The question here is which of 9 crystals of space group P4/mmm that contain tellurium has a bulk modulus of 40 GPa, within 1 GPa. The bulk modulus is calculated for one candidate at a time with PBEsol in VASP 6.6.1. Earlier calculations give the volume per atom of each candidate, as listed below.

```
candidate  volume per atom (Å³)
WTeO6                      13.7
Cd3SnTe4                   27.9
Hg4TeSe2S                  23.6
ZnSnTe2                    27.0
SrSnTe2                    33.9
SrPbTe2                    35.0
LaPbTe2                    33.5
BaPbTe2                    37.9
CaPbTe2                    32.6
```

As earlier results for crystals of space group P4/mmm that contain tellurium show, those with a larger volume per atom tend to have a lower bulk modulus, which serves as a guide in choosing candidates. Starting with LaPbTe2, the calculation gives 51 GPa. With the value too high, SrPbTe2 follows, having a larger volume per atom of 35.0 Å³. It gives 40 GPa. This crystal is therefore the one that was sought.